The mean nearest-neighbour distance of Fe2CoNi2Pt5 (P4mm) is to be brought to 2.6738 Å, within 0.0020 Å, by choosing the biaxial strain in the (100) plane. Calculations use PET-OMat-S in UPET 0.3.1. Only the settings -1, -0.5, 0, +0.5 and +1 % are available for calculation.

The first run, at +0.5 %, gives 2.6667 Å. The last result was too low. The relevant physical fact is that stretching a crystal usually moves its atoms apart. Accordingly, +1 % was chosen next. This run gave 2.6745 Å. This result matches the target of 2.6738 Å within the tolerance. The search ends here, after two runs.